For W4Se7S (P3m1), the biaxial strain in the (0001) plane is sought at which the minimum direct gap amounts to 0.769 eV, with a tolerance of 0.010 eV. Calculations with LDA in GPAW with local orbitals serve to find it. The crystal structures had been relaxed beforehand with rev-vdW-DF2. The settings open to calculation are restricted to 0, +0.8, +1.6 and +2.4 %.

A first calculation is made at 0 %, giving 1.041 eV. A value that is too high was obtained in the first run, which used the end point of the range of settings. The remaining settings all lie on one side of it, and +0.8 % is taken next. It gives 0.944 eV. From a straight line through the two most recent results, the target is expected at about +2.24 %. At +2.4 %, the closest setting available, 0.776 eV is obtained. This value lies within the tolerance of the target, so the search is concluded after three runs.